Using Quantum ESPRESSO 7.5 with PBE, the workflow calculates the electron affinity of 12 films with (11-20) faces one by one until it finds a value of 4.39 eV, within 0.10 eV. The following table gives the band gap of the candidates, taken from calculations made earlier.

| candidate | crystal structure | film | band gap (eV) |
|---|---|---|---|
| K2NaCl3(11-20) | P-3m1 | 6.5 Å | 4.1 |
| Cs2HF(11-20) | R-3m | 4.4 Å | 2.4 |
| La3LuO6(11-20) | P3m1 | 3.9 Å | 2.7 |
| CdSnS3(11-20) | R-3 | 13.2 Å | 0.9 |
| GaInP2(11-20) | P3m1 | 4.0 Å | 1.9 |
| Ga3AsPN(11-20) | P3m1 | 3.7 Å | 2.2 |
| LaBiS3(11-20) | P3m1 | 9.2 Å | 2.0 |
| Cd5SeS4(11-20) | R3m | 8.5 Å | 1.6 |
| LuYO3(11-20) | P-3m1 | 7.2 Å | 2.7 |
| Al2PN(11-20) | R3m | 8.7 Å | 0.8 |
| AlGa2N3(11-20) | P3m1 | 8.0 Å | 1.6 |
| Ca2TeSe(11-20) | R-3m | 8.7 Å | 1.9 |

Among films with (11-20) faces, earlier results show that those with a larger band gap mostly have a smaller electron affinity. This guides the choice of the next candidate.

The first calculation, for LuYO3(11-20), yields 1.75 eV. With the last result too low, CdSnS3(11-20) is chosen next for its smaller band gap of 0.9 eV. Its calculation gives 5.55 eV. Since the result lies above the target, a crystal with a larger band gap is taken next: Cd5SeS4(11-20), at 1.6 eV, which gives 4.37 eV. This crystal satisfies the target within the tolerance, which ends the search after three runs.